# Which pressure brings Sr2ZnMoO6 (Fm-3m) to the set density

This search looks for the pressure that brings the density of Sr2ZnMoO6 (Fm-3m) to 5.853 g/cm³, within 0.010 g/cm³, using PBE in VASP 6.6.1. Runs are possible only at 0, 2.5, 5 and 7.5 GPa.

A first calculation at 0 GPa yields 5.574 g/cm³. Current result too low, and pressure raises the density, so the search moves to 5 GPa. Result: 5.768 g/cm³. The last two runs give a linear estimate of about 7.2 GPa. Nearest available: 7.5 GPa, with 5.857 g/cm³. The search ends with this run, as the result lies within the tolerance.